Search for Si3SnC4 (P3m1): at what biaxial strain in the (0001) plane is the mean nearest-neighbour distance equal to 1.9086 Å, within 0.0005 Å? Each run is an LDA calculation in GPAW. Runs are available only at 0, +0.75, +1.5 and +2.25 %.

The first run is at 0 %. It gives 1.8981 Å. Current value: too low. It is known that stretching a crystal usually moves its atoms apart. That points to +1.5 %, which gives 1.9051 Å. By a straight line through the last two results, the target lies near +2.25 %. So the next run is at +2.25 %. It gives 1.9084 Å. This is within the tolerance. The search ends.